Which of 10 crystals that contain titanium has a density of 5.7 g/cm³, within 0.2 g/cm³? The density is calculated with PBEsol in VASP, one candidate at a time.

The table gives the known mean atomic mass for every candidate.

```
candidate     structure  mean atomic mass (u)
Zr2Hf3TiN6         P2/m                  70.8
Ti2CrN3            Immm                  31.6
TiCu2AgMo          I4mm                  75.8
TiAlAg             P3m1                  60.9
Ti3AlCoNiRh2       Amm2                  61.8
TiTaW2           P4/mmm                 149.1
TiPd2PtSi4           Pm                  71.0
ZrTiSn2O6           R3m                  47.3
Ti2V2CN           I-4m2                  37.3
ZrTi2Pb3O9         Cmmm                  63.5
```

Guide: for crystals that contain titanium, earlier results show a higher density mostly where the mean atomic mass is higher.

First: TiPd2PtSi4, giving 8.0 g/cm³. To come down, the search turns to a lower mean atomic mass: ZrTiSn2O6 (mean atomic mass 47.3 u) yields 5.9 g/cm³. So this crystal is the one sought.